Finding the pressure that gives SrTiO3 (cubic perovskite) a specified lattice parameter a

This problem asks for the pressure that brings the lattice parameter a of SrTiO3 (cubic perovskite) to 3.8069 Å, within 0.0050 Å. Each run is a PET-MAD-S 1.6 calculation in UPET. Calculations can be carried out only at the following settings: 0, 4, 8, 12 and 16 GPa.

The search begins at 0 GPa, where the result is 3.9058 Å.

With the value too high, the choice of the next setting follows from physics: pressure usually shortens the lattice parameters. The run at 8 GPa gives 3.8519 Å.

Drawing a straight line through the last two points puts the target near 14.7 GPa. The next run is therefore made at 16 GPa, the nearest available setting, and gives 3.8072 Å.

The target is reached at 16 GPa, where the result is 3.8072 Å. This required three runs.